From 9 crystals of space group P-6m2 that contain sulfur, a crystal is to be identified whose density is 3.906 g/cm³, within 0.100 g/cm³. The density is obtained one candidate at a time from PBE calculations in the unnamed code. The table below lists the mean atomic mass of each candidate, which is already known.

```
candidate	mean atomic mass (u)
Ti2GaS3	44
Zr2SeS2	65
Ga2S	57
YPtS2	87
Hf7S	160
MgBe2SeS2	31
CdHgS2	94
ZnCd2SeS2	72
Ti2TeS	64
```

The choice is guided by earlier results for crystals of space group P-6m2 that contain sulfur: where the mean atomic mass is higher, the density is mostly higher as well.

The first candidate is Zr2SeS2, whose density comes out as 4.595 g/cm³. To lower the result, the search moves to a lower mean atomic mass: Ga2S, with 57 u, gives 4.259 g/cm³. A straight line through the last two results puts the target at a mean atomic mass of about 49 u. Of the crystals left, Ti2GaS3 comes nearest, with 44 u. It gives 4.192 g/cm³. As the value exceeds the target, the next candidate should have a lower mean atomic mass. This is MgBe2SeS2, at 31 u, which gives 3.183 g/cm³. The search therefore ends without a match. On the evidence of the results so far and the rule that guided the search, the wanted crystal should have a mean atomic mass between 31 u and 44 u, yet none of the untried candidates falls within that interval. The closest value obtained was that of Ti2GaS3, at 4.192 g/cm³.